The pressure at which GeC (wurtzite) attains a specified mean nearest-neighbour distance

The aim is to find the pressure at which GeC (wurtzite) attains a mean nearest-neighbour distance of 1.967 Å (tolerance 0.001 Å). Calculations with PBEsol in VASP 6.6.1 are used to answer this. The runs were restricted to 0, 1.5, 3 and 4.5 GPa, and no other settings can be evaluated.

Starting at 0 GPa, the value obtained is 1.972 Å.

At this stage the result is too high. It is known that pressure usually brings the atoms closer together. The search therefore moves to 3 GPa, where the value is 1.962 Å.

A straight line through the last two runs reaches the target at about 1.5 GPa. The nearest available setting, 1.5 GPa, gives 1.967 Å.

With this result inside the tolerance, the search stops.

The runs described above are collected in the table that follows, ordered as they were performed.

```
pressure (GPa),mean nearest-neighbour distance (Å)
0,1.972
3,1.962
1.5,1.967
```